# NiF2 (rutile): minimum optical phonon frequency controlled by biaxial strain in the (001) plane

The question is which biaxial strain in the (001) plane gives NiF2 (rutile) a minimum optical phonon frequency of 62 cm⁻¹, allowing 1 cm⁻¹. It is settled by PBEsol calculations in the unnamed code. Calculations are available only at the following settings: -1.6, -0.8, 0, +0.8 and +1.6 %.

The search begins at 0 %, with a result of 70 cm⁻¹. Too high, and with only one point the trend is unknown. A run at +1.6 % gives 82 cm⁻¹. Drawing a straight line through the two latest results puts the target near -1.07 %. At -0.8 %, the nearest setting, the result is 62 cm⁻¹. That result meets the target of 62 cm⁻¹ within the tolerance, so no further runs are needed.

The runs described above are listed below in the order in which they were made.

| strain (%) | min. optical phonon at Γ (cm⁻¹) |
|---|---|
| 0 | 70 |
| 1.6 | 82 |
| -0.8 | 62 |